## Controlling the mean nearest-neighbour distance of HfTiGe2 (Cmmm) through the strain along [010] under uniaxial stress

To locate the strain along [010] under uniaxial stress giving a mean nearest-neighbour distance of 2.650 Å (within 0.001 Å) for HfTiGe2 (Cmmm), a series of vdW-DF-C09 calculations was run in SIESTA. The grid of settings comprised -1.5, 0, +1.5 and +3 % only.

The search began at 0 %, where the value was 2.645 Å.

The result fell short of the target. With only one point available, the direction of change was unknown, and a further run at −1.5 % gave 2.652 Å. No setting met the tolerance. The target of 2.650 Å lay between the results for −1.5 % and 0 %, which are neighbouring settings, but neither result was close enough. The closer one was −1.5 %, with 2.652 Å. Linear interpolation between the two results placed the target at about −1.1 %.